Aim: a crystal among 9 crystals that contain lead with a volume per atom of 13.9 Å³, within 0.9 Å³. Method: PBE in VASP, one candidate at a time.

The candidates and their known mean atomic masses:

```json
[
  {"candidate": "ZrHfPb2S6 (Pmm2)", "mean atomic mass (u)": 87.65},
  {"candidate": "MgAl2PbO6 (P4/mmm)", "mean atomic mass (u)": 38.15},
  {"candidate": "Pb4Bi2PN (Amm2)", "mean atomic mass (u)": 161.47},
  {"candidate": "Zn4PbS5 (I-4m2)", "mean atomic mass (u)": 62.90},
  {"candidate": "Sc2TiPbO6 (R32)", "mean atomic mass (u)": 44.10},
  {"candidate": "CdPbSe2 (P3m1)", "mean atomic mass (u)": 119.39},
  {"candidate": "SrHf2PbO6 (Pmm2)", "mean atomic mass (u)": 74.78},
  {"candidate": "Pb2TeS (P-4m2)", "mean atomic mass (u)": 143.51},
  {"candidate": "ZrPbAsN (P3m1)", "mean atomic mass (u)": 96.84}
]
```

Earlier results for crystals that contain lead show that those with a higher mean atomic mass mostly have a larger volume per atom. I use this to guide the choice of the next candidate. Run 1: ZrPbAsN, with a volume per atom of 23.1 Å³. Since the result exceeds the target, I choose Zn4PbS5, with a lower mean atomic mass of 62.90 u. It yields 22.7 Å³. With the result above the target, I go to a lower mean atomic mass and calculate MgAl2PbO6 (38.15 u). It gives 10.6 Å³. Drawing a straight line through the last two results gives a mean atomic mass of about 44.90 u for the target. Of those left, Sc2TiPbO6 is closest, at 44.10 u. The result is 13.1 Å³. This is the crystal sought. The search is complete.